Finding the biaxial strain in the (0001) plane at which AlGa4As4P (R3m) reaches a target in-plane stress

Sought: the biaxial strain in the (0001) plane that brings the in-plane stress of AlGa4As4P (R3m) to 1.156 GPa, within 0.300 GPa. Each run uses GFN1-xTB in tblite. The choice is limited to -2, -1, +1 and +2 %, since calculations are possible at these settings and at no others.

First, -1 %: the run gives -1.336 GPa. It is known that more stretching needs more tensile stress. Because the current value is too low, the next run used +1 % and obtained 1.205 GPa. Since the result is within the tolerance, the search ends.